Using PBEsol in VASP, the share of Sb replaced by P was adjusted from run to run to bring the transverse speed of sound of GaSb (zinc blende) to 3.55 km/s, within 0.06 km/s. The available settings are limited to 0, 25, 50, 75 and 100 %.

The search begins at 50 %, which yields 2.76 km/s.

This is too low, and a single run does not show which direction to take, so a second run is made at 100 %. It gives 3.57 km/s.

That lies close enough to 3.55 km/s, and the search stops after two runs.